A target longitudinal speed of sound among crystals that contain mercury

The goal is to find, among 14 crystals that contain mercury, a crystal whose longitudinal speed of sound is 2.907 km/s to within 0.040 km/s. The longitudinal speed of sound was computed with r2SCAN in VASP 6.6.1, candidate by candidate. From earlier calculations we already know the volume per atom of every candidate:

| candidate | volume per atom (Å³) |
|---|---|
| Hg4Te3S (Pmm2) | 33.03 |
| Hg2TeS (P3m1) | 30.79 |
| CdHgSeS (Pmm2) | 27.50 |
| CdHg2Te2Se (P3m1) | 33.49 |
| HgPt (P4/mmm) | 17.75 |
| HgPb2TeS2 (P3m1) | 31.32 |
| HgP4 (P2_1/c) | 21.69 |
| Cu2HgSiSe4 (I-42m) | 22.55 |
| Hg3PbTe4 (Pm-3m) | 30.02 |
| Cd2HgSe3 (P3m1) | 29.20 |
| MgHg3Te4 (P-43m) | 35.08 |
| HgS (rock salt) | 21.12 |
| Cd2HgSeS2 (P3m1) | 26.81 |
| CdHg4Se5 (Imm2) | 29.54 |

What helps here is that, in earlier results for crystals that contain mercury, a larger volume per atom has mostly come with a lower longitudinal speed of sound. So the volume per atom can guide which one to check.

The first candidate is Cd2HgSe3, and its longitudinal speed of sound comes out at 3.356 km/s. Too high. Moving to a larger volume per atom, the next candidate is CdHg2Te2Se (33.49 Å³), which gives 2.934 km/s. It's within the tolerance, so this is the one. Total: two runs.